At what pressure does MgSiO3 (R-3) have a volume per atom of 8.496 Å³, within 0.020 Å³? PET-OMAD-S runs in UPET 0.3.1 are used to find out. At 0, 3, 6, 9 and 12 GPa a run is possible, and at no other setting.

Run one: 0 GPa, giving 8.849 Å³. Because pressure lowers the volume per atom, a value that is too high calls for a move toward 6 GPa. There the result is 8.597 Å³.

A straight line through the last two runs reaches the target near 8.4 GPa. The nearest available setting is 9 GPa, which gives 8.485 Å³. Here the search ends, since the result is within the tolerance.